## As2S3 (single layer): setting the ionisation energy by share of S replaced by Se

The question is which share of S replaced by Se brings the ionisation energy of As2S3 (single layer) to 5.58 eV, within 0.03 eV. Calculations with PBEsol in VASP answer it. These calculations start from structures relaxed with PBE. The set of possible settings is limited to 0, 33.3, 83.3 and 100 %.

First setting: 0 %. Result: 6.02 eV.

The first setting lay at the edge of the range. The resulting value was too high. The search could only continue in one direction. It continued with 83.3 %. The value there is 5.59 eV. This matches the target within the tolerance. The search ends here.